Finding a crystal with a chosen ionisation energy among films that contain sulfur

The question here is which of 12 films that contain sulfur has an ionisation energy of 5.3 eV, within 0.1 eV. We calculate the ionisation energy for one candidate at a time, using LDA in GPAW 26.7.0. We start from results that are already available. Earlier calculations give the following values of mean nearest-neighbour distance for the candidates.

| candidate | crystal structure | film | mean nearest-neighbour distance (Å) |
|---|---|---|---|
| Cd3Te2S(10-10) | – | 12 Å, S at the surface | 2.61 |
| BaS(110) | rock salt | 4.4 Å | 2.91 |
| Zn3SeS2(100) | Imm2 | 3.8 Å | 2.23 |
| Cd3Se2S(10-10) | – | 11 Å, S at the surface | 2.50 |
| PdPtSe2S2(010) | P2_1/c | 5.6 Å | 2.26 |
| Pb3TeSeS(11-20) | P3m1 | 8.6 Å | 2.79 |
| Pb3SeS2(11-20) | P-3m1 | 8.4 Å | 2.72 |
| Hg2TeS(11-20) | R3m | 6.5 Å | 2.54 |
| PbS(001) | – | 15 Å, Pb at the surface | 2.79 |
| Pt3Se4S2(010) | Cm | 3.7 Å | 2.28 |
| BaSnS2(010) | P2_1/c | 5.9 Å | 2.65 |
| Li2Bi2Se3S(100) | Imm2 | 8.4 Å | 2.66 |

In films that contain sulfur, as earlier results show, the ionisation energy mostly decreases as the mean nearest-neighbour distance becomes larger. This served as our guide in the search. The search begins with Zn3SeS2(100). Its ionisation energy is 6.1 eV. Too high, so we move to a larger mean nearest-neighbour distance. The candidate Hg2TeS(11-20) has 2.54 Å and gives 5.3 eV. This crystal therefore meets the requirement, which completes the search after two runs.